Finding the biaxial strain in the (001) plane that gives InPt3 (Cu3Au type) the wanted mean nearest-neighbour distance

Question: which biaxial strain in the (001) plane brings the mean nearest-neighbour distance of InPt3 (Cu3Au type) to 2.796 Å, within 0.002 Å? We use PBEsol calculations in the unnamed plane-wave code to find out. Pick the setting from this list: -1.5, -1, -0.5 and 0 %. Other values cannot be run.

Run 1 is at 0 %. We get 2.823 Å.

So far the result is too high. We use a known fact here: stretching a crystal usually moves its atoms apart. This points to -1 %, which gives 2.795 Å.

The result is within the tolerance. The search is done.

If we interpolate between the runs, we get exactly 2.796 Å at about -0.964 %.